At which biaxial strain in the (010) plane does the in-plane stress of Cu3Ag3Sn2 (Amm2) come to 0.950 GPa, within 0.200 GPa? This was answered with PET-OMat-S calculations in UPET. Runs were possible only at -2, -1, +1 and +2 %.

The first run, at +2 %, gave 2.001 GPa. It is known that more stretching needs more tensile stress. Because the current value was too high, -1 % was chosen next. It gave -0.824 GPa.

The last two results, joined by a straight line, pointed to about +0.9 %. The nearest setting was +1 %, which gave 1.005 GPa. The result fell inside the tolerance, so no further runs were made. The search took three runs.